To find which of 11 crystals of the CsCl type reached a density of 7.9 g/cm³, within 0.3 g/cm³, candidates were calculated singly with PBEsol+D3(BJ) in the unnamed plane-wave code.

Before the search, the mean atomic mass was on hand for all candidates:

```
candidate  mean atomic mass (u)
NaCl                       29.2
TaN                        97.5
TiPd                       77.1
TlBr                      142.1
AlNi                       42.8
InPd                      110.6
TiNi                       53.3
TiCo                       53.4
CaIn                       77.4
PbTe                      167.4
HfPd                      142.5
```

Among crystals of the CsCl type, a higher mean atomic mass had mostly gone together with a higher density in earlier results. The search made use of this.

The calculation for HfPd, the first candidate, gave 13.7 g/cm³. That was too high, so the next candidate had a lower mean atomic mass: TiPd, with 77.1 u. It gave 8.7 g/cm³. With the result too high, the next pick was TiCo, whose mean atomic mass was lower at 53.4 u. It gave 7.3 g/cm³. The search ended without a match. Judging by the results so far and the rule that had guided the search, the crystal we wanted should have had a mean atomic mass between 53.4 u and 77.1 u, yet none of the untried candidates fell in that range. The closest result, after three runs, was that of TiCo, at 7.3 g/cm³.